# In-plane stress of MgS (P6_3mc) as a function of biaxial strain in the (0001) plane

Which biaxial strain in the (0001) plane gives MgS (P6_3mc) an in-plane stress of 2.039 GPa, within 0.200 GPa? This is found by calculation, with PET-OMAD-S+D3(BJ) in UPET 0.3.1. The choice is restricted to -2.4, -1.2, +1.2 and +2.4 %.

A first run is made at −2.4 %. It gives −2.306 GPa. The value so far is too low. Since more stretching needs more tensile stress, the next setting is −1.2 %, on the side this points to. It gives −1.099 GPa. A straight line through the two latest points meets the target at roughly +1.9 %. Next is +2.4 %, the nearest available, giving 2.032 GPa. The result is within the tolerance. The search is complete after three runs.